**Finding the pressure that gives IrSn2 (fluorite) a chosen lattice parameter a**

This search looks for the pressure that gives IrSn2 (fluorite) a lattice parameter a of 6.306 Å. The tolerance is 0.003 Å. Each run uses PBEsol in GPAW 26.7.0. Only 0, 1, 2 and 4 GPa can be used. Other settings are not available for runs.

The first run is at 0 GPa. It gives 6.337 Å. So far the result is too high. Since pressure usually shortens the lattice parameters, the search moves to 1 GPa. That run gives 6.322 Å.

The last two runs suggest, on a straight line, a setting of about 2.1 GPa. The nearest available one is 2 GPa. At 2 GPa, the value is 6.306 Å. The target is met. The search ends here, after three runs.